At which biaxial strain in the (0001) plane does the minimum direct gap of GaPO4 (P3_121) reach 6.482 eV, within 0.008 eV? Calculations with HSE06@PBE in GPAW 26.7.0 answer this. Structures used here come from an earlier relaxation with PBE. Runs are available only at -2.4, -1.2, 0, +1.2 and +2.4 %.

Starting at 0 % gives a value of 6.447 eV.
The first value falls short of the target. A run at +2.4 % is needed to show the direction and yields 6.344 eV.
A straight line through the last two runs reaches the target at about -0.8 %. The nearest available setting, -1.2 %, gives 6.478 eV.
The value is close enough to the target, so no further run is needed. The search took three runs.